Among 15 crystals of space group P4/mmm that contain aluminium, one with an elastic constant C44 of 93.1 GPa within 4.0 GPa is sought. Candidates are calculated one after the other with SevenNet-l3i5 using SevenNet 0.13.0. The following table lists the formation energy of the candidates, taken from earlier calculations.

| candidate | formation energy (eV/atom) |
|---|---|
| BaZrAl2O6 | −2.841 |
| V2ZnAl | −0.121 |
| Al2CoAg | −0.422 |
| Sc2ZnAl | −0.453 |
| Al4CoRhIr2 | −0.915 |
| Al2CoRh | −0.864 |
| ScAlSb2 | −0.400 |
| ScAlN2 | −1.428 |
| ScAlAs2 | −0.720 |
| SrZrAl2O6 | −2.900 |
| Ti2AlRu | −0.580 |
| CrAl5CuW | −0.175 |
| Al4Fe2CoRh | −0.639 |
| Al8NiCuW2 | −0.162 |
| ScAlP2 | −0.842 |

As earlier results for crystals of space group P4/mmm that contain aluminium show, those with a higher formation energy mostly have a lower elastic constant C44, and this relationship informs the order in which candidates are examined.

As the first candidate, ScAlSb2 is calculated, yielding an elastic constant C44 of 5.6 GPa. The result is below the target, which points to a crystal with a lower formation energy. For ScAlN2, with a formation energy of −1.428 eV/atom, the value obtained is 169.2 GPa. A linear estimate from the last two results puts the target near a formation energy of −0.950 eV/atom. The closest remaining candidate is Al4CoRhIr2 (−0.915 eV/atom), which yields 100.3 GPa. Drawing a straight line through the two most recent results, the target corresponds to a formation energy of roughly −0.861 eV/atom. Among the candidates left, Al2CoRh, with −0.864 eV/atom, lies closest, and its calculation gives 94.6 GPa. The result matches the target of 93.1 GPa within the tolerance, so this crystal is identified as the one sought.